# Tuning the mean nearest-neighbour distance of Mn4N (Pm-3m) through the biaxial strain in the (111) plane

At which biaxial strain in the (111) plane does the mean nearest-neighbour distance of Mn4N (Pm-3m) reach 2.042 Å, within 0.002 Å? We answer this with PET-OMat-S calculations in UPET. Runs can be carried out at -2.4, -1.2, 0, +1.2 and +2.4 % but not in between or beyond these settings.

Our first run is at 0 % and gives 2.029 Å. It is well established that stretching a crystal usually moves its atoms apart. With the current value too low, the sensible next choice is +1.2 %, and it yields 2.035 Å. A straight line through the last two runs reaches the target at about +2.6 %. The nearest available setting is +2.4 %, which gives 2.043 Å. With the result inside the tolerance around the target of 2.042 Å, the search is complete.